At which biaxial strain in the (11-20) plane does the mean nearest-neighbour distance of NbMo2CN2 (P-6m2) reach 2.1597 Å, within 0.0010 Å? This is answered by calculations with PBEsol in VASP 6.6.1. The admissible settings are -1, -0.5, 0, +0.5 and +1 %, and no values between them are computed.

We begin at 0 %, which yields 2.1793 Å.

The value so far is too high. Since stretching a crystal usually moves its atoms apart, the next setting is −0.5 %, which gives 2.1695 Å.

From a linear estimate based on the last two runs, the target should be reached at roughly −1.00 %. The nearest available setting is −1 %, so the next run is made there. It gives 2.1604 Å.

This agrees with the target of 2.1597 Å to within the tolerance, which ends the search after three runs.